To find the biaxial strain in the (0001) plane at which MoSe2 (P6_3/mmc) has a strain normal to the plane of -0.75 %, within 0.08 %, a series of PBE+D3(BJ) calculations was run in GPAW. Only the settings -2, -1, +1 and +2 % were available for the runs.

The first run, at -1 %, gives 0.42 %. At this point the result is too high. It is known that a crystal that is stretched in a plane usually gets thinner across it. This points the search toward +2 %, where the value is -0.80 %. This meets the target of -0.75 %: at +2 %, the value is -0.80 %, reached after two runs. If one interpolates between the runs, -0.75 % is obtained exactly at approximately +1.88 %.